**Notes on shear strain between [001] and [110] and the target minimum direct gap of ZnTe (zinc blende)**

Target: a minimum direct gap of 1.25 eV for ZnTe (zinc blende), within 0.01 eV. To get there, the shear strain between [001] and [110] is changed and each run is calculated in the unnamed plane-wave code with PBEsol+U. We can set up runs at 0, +1.5, +3 and +4.5 % and at no other setting.

Starting at 0 %, the calculation gives 1.30 eV. First run used the outermost setting, and the value was too high. That leaves settings on one side only. Next: +1.5 %, which gives 1.25 eV. Target reached, and the search ends after two runs.